For BP (zinc blende), we seek the strain along [111] under uniaxial stress at which the density equals 2.922 g/cm³ within 0.005 g/cm³, using PET-OMat-S calculations in UPET. For reference, the available settings are -1.5, 0, +1.5 and +3 %, and no others.

The first run, at +3 %, gives 2.883 g/cm³. So far the result is too low, and stretching a crystal usually lowers its density. The search therefore continues with 0 %, and the value becomes 2.955 g/cm³. From the last two runs, a linear estimate gives roughly +1.4 %. The next run is at +1.5 %, the nearest available setting, with a result of 2.919 g/cm³. That is close enough to the target of 2.922 g/cm³, and the search stops here.